At which thickness of a film with (110) faces does the electron affinity of MgO (rock salt) reach 2.513 eV, within 0.010 eV? This is answered here by calculations with PBEsol in VASP 6.6.1. For reference, the available settings are 6, 8.9, 11.9 and 14.9 Å, and no others.

The first run, at 6 Å, gives 2.762 eV. A value above the target at the outermost setting leaves settings on one side only. The next, 8.9 Å, yields 2.619 eV.

Since the change was in the right direction but too small, we continue to 14.9 Å, which yields 2.511 eV. With this, the target of 2.513 eV is reached within the tolerance, and no further runs are needed.

Each run mentioned above is listed here, from first to last.

```
thickness (Å)	electron affinity (eV)
6	2.762
8.9	2.619
14.9	2.511
```